At what pressure does the band gap of MgZnO2 (P-4m2) reach 2.009 eV, to within 0.010 eV? Calculations with PBE in FLEUR answer the question. Before any of these values were calculated, the structures were relaxed using PBEsol. The calculations can only be run at a fixed set of settings, however: 0, 5, 10 and 15 GPa.

At 15 GPa, the starting point, the result is 2.274 eV.

The search began at an extreme setting, and the result came out too high. That leaves settings on one side only. Trying 5 GPa next gives 2.116 eV.

A straight line through the last two runs reaches the target at about -1.8 GPa. The nearest available setting is 0 GPa, which gives 2.006 eV.

Close enough to the target of 2.009 eV, that result ends the search.